# Tuning the mean nearest-neighbour distance of BiSbTe3 (single layer) by share of Te replaced by Se

This search aimed to find the share of Te replaced by Se that brings the mean nearest-neighbour distance of BiSbTe3 (single layer) to 2.949 Å, within 0.010 Å. All runs used PET-OMat-S in UPET 0.3.1. Only the settings 0, 33.3, 66.7, 83.3 and 100 % were available for the runs.

At 0 %, the first calculation gave 3.075 Å. After the first run at the end of the range gave too high a value, the only settings left were on one side of it. We ran 66.7 % next. The result was 2.910 Å. Since the target fell between the values at 0 % and 66.7 %, we tried 33.3 %, which lies between them, and got 2.946 Å. That result met the target of 2.949 Å, and no further runs were made.